## The formation energy across crystals that contain hafnium: a search for a set value

This search looks for a crystal with a formation energy of −0.409 eV/atom, within 0.100 eV/atom, among 9 crystals that contain hafnium. Each candidate is calculated separately with PBE as implemented in CP2K. The volume per atom of each candidate is known from earlier calculations and is listed below.

| candidate | volume per atom (Å³) |
|---|---|
| Hf2Ta3C5 (R-3m) | 11.5 |
| ZrHfPb2O6 (P4mm) | 14.8 |
| HfIn3N4 (Pm-3m) | 13.2 |
| Sc3Hf3FeTe2 (Amm2) | 21.4 |
| HfNiSi2 (Pmn2_1) | 14.2 |
| HfTiAsC (P4/mmm) | 15.5 |
| ZrHfO4 (Pnc2) | 12.5 |
| KLaHfTiO6 (F-43m) | 13.0 |
| Li2HfV (Pmmm) | 17.4 |

Earlier results show that for crystals that contain hafnium the formation energy is mostly higher when the volume per atom is larger. The choice of candidates follows this trend. The first candidate is Li2HfV, with a calculated formation energy of 0.411 eV/atom. The result is too high. The next candidate therefore has a smaller volume per atom: ZrHfPb2O6, at 14.8 Å³, which gives −2.549 eV/atom. This is below the target, so a crystal with a larger volume per atom is taken next: HfTiAsC, with a volume per atom of 15.5 Å³. It gives −0.373 eV/atom. The value is within the tolerance of the target, so this is the crystal that was looked for, and three runs were needed.